**Selection from crystals of space group P4/m by mean nearest-neighbour distance**

Here the question is which of 11 crystals of space group P4/m reaches a mean nearest-neighbour distance of 2.072 Å within 0.060 Å, answered by calculating one candidate at a time with PET-OMAD-S in UPET 0.3.1. The mean atomic mass is already known for every candidate and is listed below.

```
candidate  mean atomic mass (u)
SrHfB4C4                   35.7
Cs2SnPbI6                 135.3
Y4InPd4Bi                 110.5
Li2TaPO6                   32.2
Y4Pd4SiBi                 101.8
CrReS6                     53.8
Li2TaNbO6                  38.4
Cs2GeSnI6                 121.9
BaSrCa8                    54.6
Li2TaSbO6                  41.3
SrZrB4C4                   27.0
```

Since, for crystals of space group P4/m, a higher mean atomic mass has mostly been found together with a larger mean nearest-neighbour distance, this trend served as a guide for the choice.

First in line is SrZrB4C4, yielding 1.749 Å. Since the value is below the target, the next choice is Li2TaNbO6, whose mean atomic mass is higher at 38.4 u. The result is 2.047 Å. This matches 2.072 Å within the tolerance, and the search ends with this crystal.